**Target band gap for YPtSb (half-Heusler): search over biaxial strain in the (001) plane**

The biaxial strain in the (001) plane is sought at which YPtSb (half-Heusler) has a band gap of 0.322 eV, to within 0.010 eV. The band gap is calculated with r2SCAN+SOC using the unnamed plane-wave code. Runs can be performed at -2, -1, 0, +1 and +2 %, and at no other setting.

Run 1 is made at −2 % and gives 0.362 eV. The first run used the extreme setting at one end of the available range, and its value was already too high. Only settings on one side of it could therefore bring the value down, and the next run used −1 %, which gave 0.327 eV. This is within the tolerance, and the search was stopped after two runs.